Finding the pressure that gives a target volume per atom for CoNi4Si10 (R-3m)

Target: volume per atom of CoNi4Si10 (R-3m) equal to 12.2 Å³ within 0.1 Å³, varying pressure. Method PBEsol, code VASP. Only 0, 3, 6 and 9 GPa can be run, and nothing in between.

I began at 0 GPa and got 12.9 Å³. Current result: too high. Pressure lowers the volume per atom, so the correction points one way, and 6 GPa is the next run. It gives 12.4 Å³. From a linear estimate the target lies at about 8.4 GPa, so next is 9 GPa, the closest available. It gives 12.2 Å³. The target was 12.2 Å³, and this result is within the tolerance, which ends the search.